Calculations with PBEsol in VASP 6.6.1 determine the biaxial strain in the (0001) plane at which the density of ZrWN2 (P-6) comes to 11.35 g/cm³, within 0.02 g/cm³. Runs are available only at -3, -2, -1 and 0 %.

At 0 %, the first result is 10.89 g/cm³.

So far the value was too low. The next setting, -2 %, lies on the side indicated by the fact that stretching a crystal usually lowers its density. Its result was 11.21 g/cm³.

A linear estimate from the last two results puts the target near -2.9 %. The closest setting is -3 %, which gives 11.36 g/cm³.

The target of 11.35 g/cm³ is met within the tolerance, and the search is complete.